Screening crystals that contain nickel for a target volume per atom

Which of 11 crystals that contain nickel has a volume per atom of 11.9 Å³, within 0.6 Å³? To find out, we calculate the volume per atom for one candidate after another with PBE in VASP 6.6.1. We already have the mean atomic mass for all candidates, and it is listed here.

```
candidate	mean atomic mass (u)
Tm2Ni17B3 (R-3m)	62.19
Ni4N (Pm-3m)	49.76
Ho5NiAg3 (P6_3/mcm)	134.11
SmCo4Ni5Ge4 (I4/mcm)	69.29
Nd4InNi (F-43m)	125.08
Ni8BiSbAs6 (Fmm2)	78.11
MnFeCo2Ni2Pt2 (P4/mmm)	92.02
MnCo2Ni (P4mm)	57.87
KIn9Ni2 (P6/mmm)	99.16
Co4Ni2Mo6C (Fd-3m)	72.37
YNi6Ge2Sn4 (P6/mmm)	81.63
```

Among crystals that contain nickel, a higher mean atomic mass has mostly gone together with a larger volume per atom in earlier results. We use this to choose the next candidate. The search begins with Nd4InNi, at 28.6 Å³. That is too high, so a crystal with a lower mean atomic mass is next: MnCo2Ni, whose mean atomic mass is 57.87 u. It gives 10.8 Å³. From a straight line through the previous two points, the target should correspond to a mean atomic mass near 62.02 u. Tm2Ni17B3, with 62.19 u, is the closest candidate left and comes out at 11.8 Å³. With this result the search is complete, as this crystal is the one we set out to find.